In this example, the biaxial strain in the (100) plane is sought at which the density of TiO2 (I4_1/amd) reaches 3.775 g/cm³, within 0.010 g/cm³. The question is answered by calculations with PBEsol in Quantum ESPRESSO 7.5. Calculations can be run only at the following settings: -1.5, 0, +1.5 and +3 %.

The first run is made at 0 %, and a value of 3.902 g/cm³ is obtained. So far the result is too high. It is known that stretching a crystal usually lowers its density. Accordingly, +1.5 % is tried next, and 3.836 g/cm³ is obtained. By a linear estimate through the last two points, about +2.9 % would be needed. The run is therefore made at +3 %, the nearest available setting, and gives 3.771 g/cm³. The target is therefore met within the tolerance, and the search ends here after three runs.

A complete list of the runs, in the order in which they were made, is given below.

```
strain (%),density (g/cm³)
0,3.902
1.5,3.836
3,3.771
```